The task is to find, among 13 crystals that contain scandium, one whose c-axis product of resistivity and mean free path is 20.44 ×10⁻¹⁶ Ω m² within 2.00 ×10⁻¹⁶ Ω m². Candidates are calculated one by one with r2SCAN, using the unnamed plane-wave code.

Values of the volume per atom, known from earlier calculations, are available for all candidates and are gathered below.

| candidate | structure | volume per atom (Å³) |
|---|---|---|
| Sc3AlCu2 | P4/mmm | 17.78 |
| Sc2AlGa | P4/mmm | 18.91 |
| Sc2ZnGa | P4/mmm | 18.48 |
| ScC2 | P6/mmm | 8.36 |
| Sc2AsTe | R-3m | 22.94 |
| ScHfN2 | R-3m | 11.47 |
| Sc2GeTe | R-3m | 23.39 |
| ScVN2 | R-3m | 9.76 |
| ScZrN2 | R-3m | 11.71 |
| ScTiN2 | R-3m | 10.30 |
| Sc2GeSe | R-3m | 20.90 |
| Sc3Sb2S | P-3m1 | 22.68 |
| Sc3N2 | R-3m | 14.25 |

For crystals that contain scandium, earlier results link a larger volume per atom to a larger c-axis product of resistivity and mean free path in most cases. The choice of the next candidate follows this rule. The first candidate is ScZrN2, whose c-axis product of resistivity and mean free path comes out at 10.64 ×10⁻¹⁶ Ω m². Being too low, the value points to a larger volume per atom. Accordingly, Sc3AlCu2 (17.78 Å³) is calculated next, giving 18.10 ×10⁻¹⁶ Ω m². Drawing a straight line through the last two points, one expects the target at a volume per atom of roughly 19.68 Å³. The nearest remaining crystal is Sc2AlGa, with 18.91 Å³, which yields 18.87 ×10⁻¹⁶ Ω m². That matches the target of 20.44 ×10⁻¹⁶ Ω m² within the tolerance, so this is the crystal that was looked for.